Here the task was to find, among 9 crystals that contain aluminium, a crystal with a minimum direct gap of 2.433 eV (tolerance 0.090 eV). We worked through them one by one with rev-vdW-DF2 calculations in VASP.

From earlier calculations we already had the formation energy of each candidate, listed below.

```json
[
  {"candidate": "AlGaB2N4 (Pmm2)", "formation energy (eV/atom)": -0.2859},
  {"candidate": "YAl3B2N6 (Cm)", "formation energy (eV/atom)": -1.0126},
  {"candidate": "AlB5N6 (Pm)", "formation energy (eV/atom)": -1.1834},
  {"candidate": "AlB2N3 (P6_3/mcm)", "formation energy (eV/atom)": -1.1230},
  {"candidate": "AlB7N8 (Pmm2)", "formation energy (eV/atom)": -1.0874},
  {"candidate": "AlB5As6 (Pm)", "formation energy (eV/atom)": 0.0433},
  {"candidate": "GaAlN2 (Pmma)", "formation energy (eV/atom)": -0.6057},
  {"candidate": "AlB5P6 (Pm)", "formation energy (eV/atom)": -0.3109},
  {"candidate": "LuAl2BiO6 (P4/mmm)", "formation energy (eV/atom)": -2.8083}
]
```

We relied on a trend from earlier results for crystals that contain aluminium: a higher formation energy mostly came with a smaller minimum direct gap.

Our first calculation was for LuAl2BiO6 and gave a minimum direct gap of 3.041 eV. That was too high, so the next crystal had a higher formation energy. It was AlB5N6, with -1.1834 eV/atom, and it gave 2.490 eV. That matched 2.433 eV, which made this the crystal we had been after.